This search looks for the thickness of a film with (100) faces at which Ti2N (rutile) has a mean nearest-neighbour distance of 2.070 Å, within 0.001 Å. Each run uses SevenNet-0 in SevenNet. Runs are available only at 5, 7.4, 9.9 and 12.4 Å.

The first run, at 5 Å, gives 2.045 Å. The starting setting was the most extreme one available. Its value fell short of the target. Settings on the far side do not exist, so the search moved the other way. With 7.4 Å, the value is 2.070 Å. This value lies close enough to the target of 2.070 Å. The search is complete.